At which biaxial strain in the (0001) plane does the mean nearest-neighbour distance of TaMo3Se8 (P-6m2) reach 2.5314 Å, within 0.0010 Å? Runs with r2SCAN+D3(BJ) in VASP 6.6.1 answer this. Only the settings -1.6, -0.8, 0, +0.8 and +1.6 % are available for calculation, and no values in between can be run.

First, 0 %: the run gives 2.5431 Å.

It is known that stretching a crystal usually moves its atoms apart. Because the current value is too high, the next run used −1.6 % and obtained 2.5320 Å.

This is within the tolerance. The search is complete after two runs.